We used the unnamed code with PBE to work out which share of Si replaced by Hf gave Si3SnO8 (Immm) a volume per atom of 9.1 Å³, allowing 0.2 Å³ either way. Only the settings 0, 33.3, 66.7 and 100 % are admissible for the calculations.

Our first try was at 33.3 %, which came out at 10.4 Å³.

That was too high, and from one run we could not tell which way to move, so we ran a second one at 0 %. It gave 9.2 Å³.

That fell inside the tolerance, and we were done after two runs.